Finding a crystal among crystals that contain gallium that has the wanted minimum direct gap

Which of these 10 crystals that contain gallium has a minimum direct gap of 1.66 eV, within 0.07 eV? The minimum direct gap is calculated with AM05 in SIESTA, one candidate at a time. All geometries were relaxed with PBE first, and the values here were calculated on those.

For each candidate, the mean atomic mass is already available:

```
candidate   structure  mean atomic mass (u)
Sc3AlGa2N6         Cm                    32
InGaZnO4          R3m                    45
Al2GaBN4           Pm                    24
Ga2O3            Ia-3                    37
GaInP2           P3m1                    62
Al2GaIn2P5         Cm                    51
Al2GaInN4        P3m1                    37
AlGa5P6            Cm                    47
GaInO3             Cm                    47
GaInN2         P4/nmm                    53
```

Earlier results for crystals that contain gallium show that those with a higher mean atomic mass mostly have a smaller minimum direct gap. This helps decide which candidate to try next. The first candidate is GaInP2, with a minimum direct gap of 0.54 eV. The result is below the target, so the next candidate should have a lower mean atomic mass. AlGa5P6, with 47 u, comes out at 1.67 eV. This crystal is the one we were after, and the search ends.